For Ga2InBN4 (Cm), the minimum direct gap depends on the pressure. Using LAK in VASP, we search for the pressure that gives 1.769 eV, within 0.008 eV. These calculations start from structures relaxed with PBEsol. Consider only 0, 5, 10 and 20 GPa, since runs at any other setting are not possible here.

The first run, at 0 GPa, gives 1.707 eV.

The first value is too low, and it was obtained at an end of the range. Only one direction is left. Setting 5 GPa gives 1.766 eV.

Result: 5 GPa, with 1.766 eV, which is within tolerance of the target 1.769 eV.